Question: at which pressure does the volume per atom of Zn3GeO4 (Cm) reach 12.8 Å³, within 0.1 Å³? Answered with PET-OMat-S calculations in UPET 0.3.1. The available settings are 0, 2, 4, 6 and 8 GPa, and no runs can be made at other values.

Initial setting 0 GPa gives 13.5 Å³. So far the result is too high. Because pressure lowers the volume per atom, the search moves to 4 GPa. The result there is 12.8 Å³. This meets the target within the tolerance, and no further runs are needed.